# Finding the strain along [001] under uniaxial stress that gives GeSnO4 (Cmmm) a target volume per atom

Here the goal is a volume per atom of 10.638 Å³ for GeSnO4 (Cmmm), to within 0.007 Å³, by adjusting the strain along [001] under uniaxial stress. I did the calculations with rigid-ion Morse in LAMMPS. The only settings I can do runs at are 0, +1, +2 and +3 %.

First I tried +1 %. That gives 10.685 Å³. So far the value is too high. We know that stretching a crystal usually gives it more volume, so the next setting I tried was 0 %. It gave 10.636 Å³. This is close enough to 10.638 Å³, so no further runs were needed.